The question here is which of 11 films with (11-20) faces has a surface energy of 0.51 J/m², within 0.10 J/m². The surface energy was calculated with PET-OMAD-S in UPET 0.3.1, for one candidate at a time. Below, the candidates are listed together with their mean nearest-neighbour distance from earlier calculations.

```
candidate          crystal structure    film  mean nearest-neighbour distance (Å)
Mg2ZnTe2S(11-20)                P3m1   4.3 Å                                2.491
Al4SbAsP2(11-20)                 R3m   6.0 Å                                2.395
Ca2BrCl3(11-20)                P-6m2   9.4 Å                                2.645
AlIn2Sb3(11-20)                 P3m1   9.1 Å                                2.736
Al3GaSb2P2(11-20)                R3m   8.3 Å                                2.456
Cd2SeS(11-20)                   P3m1   4.2 Å                                2.481
LiNbO3(11-20)                    R3c  10.1 Å                                1.877
ZrTiN2(11-20)                   R-3m   9.4 Å                                2.082
YScInN3(11-20)                  P3m1  10.1 Å                                2.174
ZrWC2(11-20)                   P-6m2   7.6 Å                                2.118
WSiC2(11-20)                    P3m1   9.3 Å                                1.894
```

The choice is guided by earlier results for films with (11-20) faces: those with a larger mean nearest-neighbour distance mostly have a lower surface energy.

1. The first candidate is ZrTiN2(11-20), whose surface energy comes out as 2.81 J/m².
2. The value lies above the target. A crystal with a larger mean nearest-neighbour distance is therefore next: Ca2BrCl3(11-20), whose mean nearest-neighbour distance is 2.645 Å. It gives 0.12 J/m².
3. Fitting a straight line to the last two results gives a mean nearest-neighbour distance of about 2.563 Å for the target. The next candidate is Mg2ZnTe2S(11-20) (2.491 Å), the nearest one remaining, which gives 0.17 J/m².
4. This is below the target, so we turned to Al4SbAsP2(11-20), whose mean nearest-neighbour distance of 2.395 Å is smaller. Its result is 0.80 J/m².
5. A linear estimate from the last two results places the target near a mean nearest-neighbour distance of 2.439 Å. The closest remaining candidate is Al3GaSb2P2(11-20), at 2.456 Å, which gives 0.59 J/m².

This crystal therefore meets the requirement, and no further candidates need to be calculated.